Which strain along [010] under uniaxial stress gives Cu2HgSiO4 (Pmn2_1) the density we want?

In this exercise, we look for the strain along [010] under uniaxial stress at which Cu2HgSiO4 (Pmn2_1) has a density of 6.897 g/cm³, to within 0.004 g/cm³. The calculations use MACE-MPA-0 in MACE. The settings you can choose from are -2.25, -1.5, -0.75 and 0 %, and nothing in between can be run.

We start at 0 % and get 6.866 g/cm³. The current value is too low. We know that stretching a crystal usually lowers its density. That points to -0.75 % as the next setting, and it gives 6.895 g/cm³. We are within the tolerance now, so the search stops here after two runs.